The task was to find, among 11 crystals that contain rhodium, one whose mean nearest-neighbour distance was 2.5323 Å within 0.0060 Å. Candidates were calculated one at a time with PBEsol in VASP 6.6.1.

Each candidate's mean atomic mass, known beforehand, is listed here.

```
candidate,mean atomic mass (u)
Al3Rh (R-3m),46
TaRh3 (Cu3Au type),122
CoRh3 (Cu3Au type),92
Li2InRhO4 (P-3m1),37
NbAlRhRu (P4mm),81
Al3NiRh2 (P-3m1),58
ZnNiAuRh (F-43m),106
TiRh (P4/nmm),75
Al4CoNiRh2 (I4mm),54
MgAlRh2 (Heusler),64
Al8Cu3Rh (C2),42
```

We relied on a trend seen earlier for crystals that contain rhodium, where those with a higher mean atomic mass mostly also had a larger mean nearest-neighbour distance.

We started with MgAlRh2, which gave 2.6111 Å.

The result was above the target, so Al4CoNiRh2 came next, at a lower mean atomic mass of 54 u. It gave 2.5160 Å.

From a straight line through the two latest results, the target lay near a mean atomic mass of 56 u. We took Al3NiRh2, at 58 u, and obtained 2.5288 Å.

This crystal was the one sought, which ended the search.